Which of the crystals of space group Amm2 has the volume per atom we want

We have 15 crystals of space group Amm2 and want the one whose volume per atom is 13.40 Å³, within 0.80 Å³. Each candidate gets its own SevenNet-0 calculation in SevenNet, one after another. For every candidate the mean atomic mass is already known, and here it is:

```
candidate    mean atomic mass (u)
CoCu2Mo                        70
In4As3P                        89
VCrB2                          31
ScNbPb2O6                      65
ZrGeO3                         42
Hf2VRu3Si3                     88
Ba2ZrTiO6                      51
HfTaNbN3                       82
Ag2HgSnTe4                    131
Be3CdO4                        25
Sc2SiGe                        48
Nb3CoPd2Ge3                    85
NbMoO5                         38
BaSrHf2O6                      68
Ti3Co2NiGe3                    60
```

So, going by earlier results for crystals of space group Amm2, a higher mean atomic mass mostly means a larger volume per atom, and that is how the candidate is chosen.

The first calculation is for ScNbPb2O6, and the result is 14.52 Å³. We're above the target, so we pick Ti3Co2NiGe3, whose mean atomic mass of 60 u is lower. That gives 13.83 Å³. That matches the target of 13.40 Å³, so this is the crystal the search was after.